# Dependence of the volume per atom of Se (Pbam) on share of Se replaced by S

This section determines the share of Se replaced by S at which the volume per atom of Se (Pbam) equals 23.76 Å³ to within 0.10 Å³, using rev-vdW-DF2 calculations in CP2K. Runs can be performed at 0, 12.5, 62.5, 75 and 100 % and at no other settings.

The search begins at 0 %, where the value is 24.03 Å³.

The search began at an extreme of the available settings. The value obtained there was too high, which leaves only settings on one side. Of these, 12.5 % is taken next and gives 23.71 Å³. With this result inside the tolerance, the search ends.